A search over pressure for a given volume per atom in In2SbP (P3m1)

We want to find the pressure at which In2SbP (P3m1) has a volume per atom of 28.7 Å³, within 0.1 Å³. The runs are done with LDA, using GPAW 26.7.0. We should keep in mind that runs can only be made at the following settings: 0, 1, 2, 3 and 4 GPa.

The first calculation is done at 1 GPa. It gives 28.2 Å³. The value so far is too low. Since pressure lowers the volume per atom, the next setting should lie on the side this indicates, and so we take 0 GPa, which gives 28.7 Å³. That lies within the tolerance of the target, so the search ends here.